Calculations with rVV10 in VASP are used to locate the biaxial strain in the (001) plane at which the volume per atom of TiClO (Pmmn) reaches 16.851 Å³ to within 0.040 Å³. Runs are limited to -3, -1.5, 0, +1.5 and +3 %, and no intermediate settings are available.

A first calculation is made at −3 % and gives 16.061 Å³. Physically, stretching a crystal usually gives it more volume. As the value so far is too low, the next run was made with −1.5 %, which yields 16.191 Å³. The direction was correct, but the step was not large enough, so a run at 0 % follows. It yields 16.385 Å³. From the last two runs, a linear estimate puts the target at roughly +3.6 %. The run at +3 %, the nearest available setting, gives 16.831 Å³. The target value is thus reached within the tolerance, and the search ends at this point.